The share of Sb replaced by As is sought at which InSb (wurtzite) has a lattice parameter c of 7.111 Å within 0.020 Å. Each run is a PBEsol calculation in VASP 6.6.1. The accessible settings are limited to 0, 33.3, 66.7, 83.3 and 100 %.

Starting at 83.3 % gives 7.147 Å. Too high, with no direction known from one run. A second run at 66.7 % gives 7.228 Å. The change went the wrong way. At 100 %, on the other side, the result is 7.064 Å. Between the neighbouring settings 83.3 % and 100 %, the results pass the target 7.111 Å without either coming within the tolerance. Setting 83.3 % comes closest, with 7.147 Å. By linear interpolation the target would be reached at about 91 %.

The runs are given below in the sequence in which they were performed.

```
share replaced (%)  c (Å)
83.3                7.147
66.7                7.228
100                 7.064
```